One at a time, candidates from 11 crystals of space group F-43m are calculated with PBEsol in VASP, until one shows a density of 13.89 g/cm³ within 0.30 g/cm³.

Below, each candidate is listed with its mean atomic mass, which is known beforehand.

| candidate | mean atomic mass (u) |
|---|---|
| CdAg2Sn | 112 |
| BaSrZrVO6 | 46 |
| Li2ZnGe | 38 |
| TiTaRuW | 128 |
| Sc2CuSn | 68 |
| ZrCo4Mo | 70 |
| TaAlCuPt | 117 |
| CsRbMnHgF6 | 59 |
| TiMnAlPt | 81 |
| Li2GaPt | 70 |
| TiNi4Mo | 63 |

The choice is guided by a trend seen in earlier results for crystals of space group F-43m: those with a higher mean atomic mass mostly show a higher density. Starting with Li2GaPt, the density comes out at 8.63 g/cm³. Since the value is too low, the search turns to a higher mean atomic mass, choosing TaAlCuPt (117 u). It gives 13.08 g/cm³. On a straight line through the two latest results, the target corresponds to a mean atomic mass near 126 u. Next is TiTaRuW, the closest of those left at 128 u. It gives 13.96 g/cm³. Since the value is within the tolerance, this crystal is the answer, and no further crystals need to be checked.